Goal: an effective hole mass of 0.34 mₑ, within 0.01 mₑ, among 10 crystals that contain phosphorus. Candidates are calculated singly with PBE in the unnamed code.

Table: band gap for each candidate, taken from earlier calculations.

| candidate | band gap (eV) |
|---|---|
| GaInP2 (Amm2) | 0.8 |
| K3PSe2S2 (Fmm2) | 2.1 |
| Ga5InAs3P3 (P31m) | 0.4 |
| Mg4Cu4AsP3 (P-43m) | 0.5 |
| Ga3InP4 (R3m) | 0.9 |
| InP (zinc blende) | 0.4 |
| Al2InSbP2 (P3m1) | 0.4 |
| Ga3As2P (Imm2) | 0.6 |
| Ga5AsP4 (R3m) | 1.1 |
| Al3In3Sb2As3P (P31m) | 0.3 |

For crystals that contain phosphorus, earlier results link band gap and effective hole mass: where the band gap is larger, the effective hole mass is mostly larger. This trend guides the choice. We start with Ga5InAs3P3 and obtain 0.11 mₑ. Too low, so we move to a larger band gap. For GaInP2, with 0.8 eV, the result is 0.15 mₑ. The value falls short of the target. A crystal with a larger band gap is next, Ga5AsP4 with 1.1 eV, and it gives 0.18 mₑ. This is too low, so the next candidate has a larger band gap: K3PSe2S2, at 2.1 eV. It gives 1.30 mₑ. Outcome of the search: no crystal found. The guiding rule, applied to the data collected, narrows the band gap of the wanted crystal to the range from 1.1 eV to 2.1 eV. No candidate left untried has a band gap inside it. Closest so far: Ga5AsP4, at 0.18 mₑ.